Among 12 crystals that contain aluminium, the aim is to find a crystal with a longitudinal speed of sound of 7.92 km/s, within 0.10 km/s. The calculations use SevenNet-l3i5 in SevenNet and treat one candidate at a time.

The following table lists the candidates and their mean atomic masses, which are already known.

| candidate | structure | mean atomic mass (u) |
|---|---|---|
| AlIrO4 | I4_1md | 47.2 |
| AlGa4InN6 | Cm | 42.1 |
| SrAlGaGe2O8 | P3 | 35.2 |
| AlBP2 | R3m | 24.9 |
| AlIn4SbAs4 | Cm | 90.8 |
| Al4CoNiRh2 | I4mm | 53.9 |
| La3AlO6 | Amm2 | 54.0 |
| Y2Sc3AlN6 | P3m1 | 35.3 |
| AlInS3 | R32 | 47.6 |
| Li2Al3AgO6 | C2/m | 24.9 |
| LaScAl2O6 | Fm-3m | 33.4 |
| AlNi | CsCl type | 42.8 |

Since earlier results for crystals that contain aluminium show that those with a higher mean atomic mass mostly have a lower longitudinal speed of sound, the mean atomic mass of each candidate offered a guide to where its longitudinal speed of sound would lie.

The search starts with AlGa4InN6, which gives a longitudinal speed of sound of 6.99 km/s.

This is below the target, and AlBP2 is chosen next for its lower mean atomic mass of 24.9 u. It yields 7.93 km/s.

This matches the target of 7.92 km/s, so the search stops with this crystal.